Target: a mean nearest-neighbour distance of 1.982 Å for GaInO3 (P6_3/mmc), within 0.002 Å, reached by adjusting the pressure. Method: PBEsol, in VASP 6.6.1. Within this protocol, a run can be made at each of 0, 3, 6 and 9 GPa, and at no setting outside this list.

A first calculation at 0 GPa returns 1.992 Å. The value so far is too high. Since pressure usually brings the atoms closer together, the next run moves to 3 GPa, which gives 1.981 Å. The deviation from the target is now within the tolerance. The search therefore ends after two runs. Interpolation between the calculated points suggests that 1.982 Å is met exactly at about 2.73 GPa.